Which of these 9 crystals that contain selenium has an effective electron mass of 0.7 mₑ, give or take 0.1 mₑ? One candidate at a time, r2SCAN calculations in VASP 6.6.1 answer that. Earlier calculations give the band gap of every candidate, listed below.

| candidate | structure | band gap (eV) |
|---|---|---|
| WSe3O12 | R-3 | 1.4 |
| K3NaSe2O6 | P-3 | 4.8 |
| MnSeO4 | Cmcm | 1.1 |
| Cd6SeS5 | Cm | 1.5 |
| Cd4Hg2Te4SeS | C2 | 0.5 |
| Mg5Hg3SeS7 | P3m1 | 0.9 |
| MgPbTeSe | P3m1 | 1.1 |
| Cd4HgSe5 | I-4m2 | 0.6 |
| Mg4PbTe4Se | R3m | 1.6 |

The choice is guided by a trend seen in earlier results for crystals that contain selenium: a larger band gap mostly goes with a larger effective electron mass.

First up is Cd6SeS5, which gives 0.1 mₑ. Since the result is below the target, I picked K3NaSe2O6, with a larger band gap of 4.8 eV, and got 1.3 mₑ. That is too high, so a crystal with a smaller band gap comes next: Mg4PbTe4Se, whose band gap is 1.6 eV. It gives 0.7 mₑ. With that, the search is over, since this crystal meets the target within tolerance.